For Th (fcc) we search for the share of Th replaced by Y that gives a transverse speed of sound of 1.51 km/s within 0.02 km/s. Each run is a PET-MAD-S 1.6 calculation in UPET 0.3.1. The setup allows runs at 25, 50, 75 and 100 % and at nothing in between.

A first calculation at 100 % yields 1.99 km/s. The first run sat at one end of the available range and came out too high, so only settings on one side remain. The next run uses 75 % and gives 1.71 km/s. A linear estimate from the last two runs points to about 57 %. We run at the closest available setting, 50 %, and get 1.64 km/s. The linear estimate from the two latest results is about 4 %. At 25 %, the nearest available setting, the result is 1.51 km/s. That meets the target of 1.51 km/s within the tolerance, so no further runs are needed.